Cs2PtC2 (P-3m1): control of the density by variation of the biaxial strain in the (10-10) plane

The biaxial strain in the (10-10) plane at which the density of Cs2PtC2 (P-3m1) reaches 5.356 g/cm³, within 0.007 g/cm³, is determined from calculations with PET-OMat-S in UPET 0.3.1. Runs are possible at -2.25, -1.5, -0.75 and 0 % only, and no other settings were considered.

The first calculation, at -1.5 %, gives 5.461 g/cm³. The last value was found to be too high. This points to the side of -0.75 %, because stretching a crystal usually lowers its density, and a value of 5.412 g/cm³ was obtained with that setting.

Assuming a linear dependence between the last two points, the target would be reached at about +0.11 %. At 0 %, the nearest setting available, 5.356 g/cm³ is obtained. The result therefore agrees with the target of 5.356 g/cm³ within the tolerance, so no further runs were made. In total, three runs were required.